Which of 16 crystals that contain lithium has a density of 6.54 g/cm³, within 0.20 g/cm³? The density is calculated with PBE in VASP, one candidate at a time. The table below gives the known mean atomic mass of each candidate.

```
candidate  structure  mean atomic mass (u)
CsLiIr        P4/nmm                   111
LiMgCl2        P-4m2                    26
Li3ScPb2      P6/mmm                    80
LiAl3O         P-3m1                    21
LiSi3N2       P4/mmm                    20
CaLi       CsCl type                    24
LiAuS2        I4/mcm                    67
LiP2          P4/mmm                    23
LiSi2           Pnnm                    21
LiPr3N2        P-3m1                    76
Li4MoAs2      I4/mmm                    39
Li2AlO2        P-3m1                    15
Li3C4          P-6m2                    10
Li3GaAs2      P6/mmm                    40
Li2H          Cmc2_1                     5
Li2O        P6_3/mmc                    10
```

To choose among the candidates, we use what earlier results show for crystals that contain lithium: a higher mean atomic mass mostly comes with a higher density.

We start with Li4MoAs2. Its density comes out as 3.38 g/cm³. The result is too low. We move to a crystal with a higher mean atomic mass, Li3ScPb2 (80 u), which gives 6.10 g/cm³. Since the value lies below the target, we take CsLiIr, whose mean atomic mass is higher at 111 u. Its result is 6.49 g/cm³. This crystal is the one that was looked for, so the search stops here.